Which share of Ga replaced by Al gives Ga2BP3 (Pm) a band gap of 0.904 eV, allowing 0.001 eV? The answer comes from calculations with PW91, run in GPAW. Before these calculations, all structures were relaxed with a different method, PBE. Runs can only be done at 0, 25, 50, 75 and 100 %. Nothing in between is available.

The search begins at 0 %, with a result of 0.782 eV. Run 1 was at an end of the available range. The value was too low. The search continues on the one remaining side. Setting 25 % gives 0.862 eV.

The target is still ahead in the same direction. At 50 %, the result is 0.904 eV. That is close enough to the target of 0.904 eV, so the search stops here after three runs.